# Locating a prescribed minimum direct gap among crystals of four elements

Of 13 crystals of four elements, one with a minimum direct gap of 1.3 eV, within 0.1 eV, is sought. Each candidate is calculated in turn with WC in GPAW. For each candidate, the mean nearest-neighbour distance is already available from earlier calculations:

```
candidate   structure  mean nearest-neighbour distance (Å)
Na2Cu2TeSe       P4mm                               2.7253
InSiCN           P3m1                               1.8989
MgHgTeSe         P3m1                               2.6773
GaSiCN           P3m1                               1.8628
AlSiCN           P3m1                               1.8533
BaZrAl2O6      P4/mmm                               2.0006
YScGaN3          P3m1                               2.2396
Zn3CdSe2S2       P3m1                               2.3987
Ba2ZrSnO6      P4/mmm                               2.2414
GaBPN            P3m1                               1.7763
Be3HgSe2S2       P3m1                               2.1831
CaTaNO2          P4mm                               2.0308
ZnCd2SeS2       I-4m2                               2.4528
```

In earlier results for crystals of four elements, the minimum direct gap is mostly smaller where the mean nearest-neighbour distance is larger. This is used to select among the candidates.

The first candidate is CaTaNO2. Its minimum direct gap: 1.5 eV. The result exceeds the target. Next: Be3HgSe2S2, whose mean nearest-neighbour distance is larger (2.1831 Å). Result: 1.3 eV. This crystal is the one sought, and the search ends.